## Finding the biaxial strain in the (0001) plane that gives Al3CuIrMo3 (P3m1) a target volume per atom

We looked for the biaxial strain in the (0001) plane that brings the volume per atom of Al3CuIrMo3 (P3m1) to 16.045 Å³ (tolerance 0.040 Å³), calculating with PET-MAD-S 1.6 in UPET. The settings open to us are limited to -2, -1, 0, +1 and +2 %.

We started at 0 %, which gives 15.608 Å³. So far the result is too low, and stretching a crystal usually gives it more volume. That points to +2 %, which gives 16.051 Å³. That is within the tolerance of the target, so the search stops here.